The target is an electronic permittivity of 4.309 for HfGeO4 (I4_1/a), to within 0.005. Runs with r2SCAN in the unnamed plane-wave code at different values of the biaxial strain in the (001) plane are used to locate it. We were able to run the calculations at -1.2, 0, +1.2 and +2.4 %, and at no other settings.

A first calculation at 0 % gives a value of 4.338. The value is above the target. Since one run alone does not indicate the direction, we try +2.4 %, which gives 4.405. Drawing a straight line through the two most recent points gives roughly -1.0 % for the target. The closest setting we can use is -1.2 %, and it yields 4.311. This lies within the tolerance, which completes the search.